LaCl3 (P6_3/m): biaxial strain in the (0001) plane needed for a given birefringence

The biaxial strain in the (0001) plane is sought at which the birefringence of LaCl3 (P6_3/m) comes to 0.1001, to within 0.0010. Runs use PBE with VASP 6.6.1. The answer is limited to the computed settings, which are 0, +1.2, +2.4 and +3.6 %.

The search begins at +2.4 % with a result of 0.1071. Above target, direction unknown: a run at +3.6 % gives 0.1144. Drawing a straight line through the last two runs puts the target near +1.2 %. The closest available setting is +1.2 %, which gives 0.0998. The result meets the target of 0.1001 within the tolerance. The search is complete.

In the following table, the runs are listed in the order in which they were carried out.

| strain (%) | birefringence, extraordinary less ordinary index |
|---|---|
| 2.4 | 0.1071 |
| 3.6 | 0.1144 |
| 1.2 | 0.0998 |